# Screening crystals of two elements by minimum optical phonon frequency

I looked for a crystal among 15 crystals of two elements with a minimum optical phonon frequency of 323.53 cm⁻¹ within 10.00 cm⁻¹, calculating one candidate at a time with PBE+rVV10L in VASP. The volume per atom for each candidate, from earlier calculations:

| candidate | structure | volume per atom (Å³) |
|---|---|---|
| TaAl | P4/mmm | 16.72 |
| HfSe2 | CdI2 type | 25.40 |
| TiAl | P4/mmm | 16.11 |
| SnSe2 | CdI2 type | 26.69 |
| ZrSe2 | CdI2 type | 25.59 |
| TiSi | Cmmm | 14.51 |
| Mg2Sn | antifluorite | 26.24 |
| Al2Pt | antifluorite | 17.40 |
| Cu3Au | Cu3Au type | 13.31 |
| YB2 | P6/mmm | 12.02 |
| LuB2 | P6/mmm | 11.12 |
| Si5Sn | P3m1 | 22.60 |
| Mg2Ge | antifluorite | 21.96 |
| CoSi2 | fluorite | 12.75 |
| AuPd3 | Cu3Au type | 15.67 |

Earlier results for crystals of two elements point to a rule that holds for most of them: a larger volume per atom goes with a lower minimum optical phonon frequency. The candidates were picked on that basis. Mg2Ge comes first. The calculation gives 211.87 cm⁻¹. The result is below the target, so I took AuPd3, with a smaller volume per atom of 15.67 Å³. It gives 123.41 cm⁻¹. Contrary to expectation from volume per atom, the result for AuPd3 lies further from the target. The search continues with another candidate. Since the value is too low, the next choice is LuB2, whose volume per atom is smaller at 11.12 Å³. The result is 355.18 cm⁻¹. A linear estimate through the last two results puts the volume per atom at about 11.74 Å³. The nearest remaining crystal, YB2 at 12.02 Å³, gives 350.71 cm⁻¹. Above the target. Cu3Au has a larger volume per atom, 13.31 Å³, and gives 118.81 cm⁻¹. A straight line through the last two results puts the target at a volume per atom of about 12.17 Å³. Of those left, CoSi2 comes nearest (12.75 Å³), and it gives 329.59 cm⁻¹. That meets the target of 323.53 cm⁻¹, and the search stops after six runs.